### Screening films with (100) faces that contain fluorine for a chosen surface energy

The search covers 9 films with (100) faces that contain fluorine, with a surface energy of 0.27 J/m², within 0.01 J/m², as the aim. One candidate at a time is calculated with SevenNet-l3i5 in SevenNet.

Earlier calculations give the mean nearest-neighbour distance of each candidate, as listed in the table below.

```
candidate     crystal structure    film  mean nearest-neighbour distance (Å)
MgZnF4(100)                Cmmm  13.4 Å                                2.001
AlFeF5(100)                Immm   9.0 Å                                1.830
CaCdF4(100)                C2/m  12.5 Å                                2.358
CrCuF4(100)                Cmmm  10.1 Å                                1.987
BaClF(100)               P4/nmm   4.4 Å                                2.747
Cd2SnF6(100)             I4/mmm   4.0 Å                                2.221
ZnPbPF(100)              P4/nmm   7.9 Å                                2.341
SrZnAsF(100)             P4/nmm   8.1 Å                                2.470
NaMgF3(100)                Pnma   5.5 Å                                2.009
```

Earlier results for films with (100) faces that contain fluorine show that those with a larger mean nearest-neighbour distance mostly have a lower surface energy. The choice of candidate follows this rule.

For ZnPbPF(100), the first candidate, the surface energy comes out as 0.30 J/m². Since the result lies above the target, the next candidate should have a larger mean nearest-neighbour distance. The choice is CaCdF4(100) (2.358 Å), giving 0.37 J/m². Against expectation from the mean nearest-neighbour distance, the result for CaCdF4(100) lies further from the target. Further candidates follow. Since the result is too high, SrZnAsF(100) is taken next, with its larger mean nearest-neighbour distance of 2.470 Å. It gives 0.56 J/m². For SrZnAsF(100), the result departs from the target despite the rule of thumb. The mean nearest-neighbour distance is evidently not the only factor, and the search proceeds. Since the result is too high, BaClF(100) is taken next, with its larger mean nearest-neighbour distance of 2.747 Å. It gives 0.27 J/m². The result for BaClF(100), 0.27 J/m², lies within the tolerance, and the search ends after four runs.